Which of 12 crystals of space group P3m1 has a transverse speed of sound of 3.24 km/s, within 0.10 km/s? The transverse speed of sound is calculated with PET-MAD-S 1.6 in UPET, one candidate at a time.

The candidates, with their known mean atomic mass:

```
candidate     mean atomic mass (u)
Si4SnC5                      29.11
Mg5HgTe4Se2                  82.54
MgHgS2                       72.25
Al2InP3                      43.62
Ga5In3Sb8                   104.20
GeSnPb2                     151.44
Zn2TeSe                      84.33
TaNb2Si3C6                   43.59
GaAgTeSe                     96.04
CdHg2Te2S                   133.47
Zn2Cd2TeSe2S                 84.15
LaAlInN3                     53.79
```

For crystals of space group P3m1, earlier results link a higher mean atomic mass mostly to a lower transverse speed of sound. The search uses this to choose candidates.

1. GaAgTeSe comes first and gives 1.41 km/s.
2. To bring the value up, Al2InP3 with a lower mean atomic mass (43.62 u) is calculated next: 3.48 km/s.
3. The last two results, joined by a straight line, reach the target at a mean atomic mass of about 49.70 u. Of the remaining crystals, LaAlInN3 with 53.79 u is closest. It gives 2.67 km/s.

Search ended without a match after three runs. From the results and the search rule, the wanted crystal should have a mean atomic mass between 43.62 u and 53.79 u, but no untried candidate falls in that range. Closest result: Al2InP3, at 3.48 km/s.